Matching a desired minimum direct gap among crystals that contain bromine

One of 9 crystals that contain bromine is wanted with a minimum direct gap of 3.9 eV, within 0.2 eV. Candidates are calculated one at a time with PBE, using Quantum ESPRESSO 7.5. Previous calculations supply the starting point here, namely the mean nearest-neighbour distance of each candidate:

| candidate | structure | mean nearest-neighbour distance (Å) |
|---|---|---|
| K2GeBr6 | P4/mnc | 2.738 |
| Cs4PbBr6 | R-3c | 3.308 |
| LiBr | NiAs type | 2.752 |
| BaBr2 | fluorite | 3.367 |
| SrLi4Se2Br2 | P4/mmm | 2.644 |
| CuBiBr4 | Cmmm | 2.751 |
| CuTe2Br | P2_1/c | 2.525 |
| K2PtBr6 | Fm-3m | 2.774 |
| CsPbIBr2 | P4/mmm | 3.293 |

Past results for crystals that contain bromine suggest that a larger mean nearest-neighbour distance mostly comes with a larger minimum direct gap. The search leans on that tendency when picking candidates.

The calculation begins with K2GeBr6 and returns 1.0 eV. The result falls short, which calls for a crystal with a larger mean nearest-neighbour distance. The choice falls on CsPbIBr2, at 3.293 Å, and the calculation gives 1.6 eV. That is too low, so the next candidate should have a larger mean nearest-neighbour distance: BaBr2, with 3.367 Å. It gives 4.8 eV. Following a straight line through the last two points leads to a mean nearest-neighbour distance of about 3.346 Å. The best match left is Cs4PbBr6, with 3.308 Å, and the calculation returns 3.9 eV. That is within the tolerance, so this crystal is the one the search was looking for, found after four runs.